### Searching among crystals of space group I-4m2 for a prescribed Debye temperature

Among 11 crystals of space group I-4m2, we look for one whose Debye temperature comes to 494 K within 10 K, calculating the Debye temperature with PBEsol in Quantum ESPRESSO 7.5 for one candidate after another. As a starting point, the following table lists the mean nearest-neighbour distance for each candidate, as known from earlier calculations.

```
candidate   mean nearest-neighbour distance (Å)
Al3P2N                                   2.1624
TaSi2C3                                  1.9319
Al2GaP3                                  2.3622
Al2GaBiAs2                               2.5216
ZrHfSiGeO8                               1.7583
In3As2P                                  2.5960
Ga3SbAs2                                 2.4988
AlIn2P3                                  2.4588
Mg3SeS2                                  2.4717
PdPtGe                                   2.5141
MgScSe2I                                 2.6480
```

Earlier results for crystals of space group I-4m2 show that those with a larger mean nearest-neighbour distance mostly have a lower Debye temperature. This guides the choice among the candidates.

1. The first candidate is Al3P2N, whose Debye temperature comes out as 591 K.
2. Being too high, this points towards a larger mean nearest-neighbour distance. The candidate Al2GaP3, with a mean nearest-neighbour distance of 2.3622 Å, gives 490 K.

The value lies within the tolerance, so this is the crystal the search was meant to find.